This search concerns CrSe2 (P-3m1): which strain along [11-20] under uniaxial stress gives a volume per atom of 21.03 Å³, within 0.01 Å³? Each run is an rVV10 calculation in the unnamed plane-wave code. The settings available for the runs are 0, +1, +2 and +3 %, and no others.

First setting: 0 %. Result: 20.87 Å³.

Because stretching a crystal usually gives it more volume and the current value is too low, the next setting to try is +1 %. This yields 20.95 Å³.

From the last two runs, a linear estimate points to +2.0 %. Rounding to the nearest available setting, we run at +2 % and obtain 21.03 Å³.

The value lies within the tolerance of the target, so no further runs are needed.

The runs described above are summarized below in the order they were performed.

```
strain (%)  volume per atom (Å³)
0                          20.87
1                          20.95
2                          21.03
```